Matching a prescribed density within crystals of three elements

Calculations with GFN1-xTB in tblite 0.8.0, carried out for one candidate at a time, are used to find which of 11 crystals of three elements has a density of 5.4 g/cm³ within 0.1 g/cm³. The candidates and their previously known mean atomic mass are as follows.

| candidate | structure | mean atomic mass (u) |
|---|---|---|
| LiAg3I4 | C2/m | 104.8 |
| SiGe2Sn | R3m | 73.0 |
| InB3P4 | I-42m | 33.9 |
| In7As3P4 | Cm | 82.3 |
| Si8GeC3 | Cm | 27.8 |
| TaW3S8 | Cm | 82.4 |
| Al3InP4 | R3m | 40.0 |
| In2AsP | F-43m | 83.9 |
| Ga4AsN3 | P-43m | 49.5 |
| Al2InAs3 | P3m1 | 65.6 |
| B2PN | P-4m2 | 16.7 |

Earlier calculations on crystals of three elements indicate that mean atomic mass and density mostly rise together: a higher mean atomic mass usually accompanies a higher density. The candidates are chosen accordingly.

For the first candidate, B2PN, the calculation gives 3.1 g/cm³. A result below the target calls for a crystal with a higher mean atomic mass. The next candidate, Ga4AsN3 (49.5 u), gives 5.4 g/cm³. The result matches the target of 5.4 g/cm³ within the tolerance, so this is the crystal that was looked for.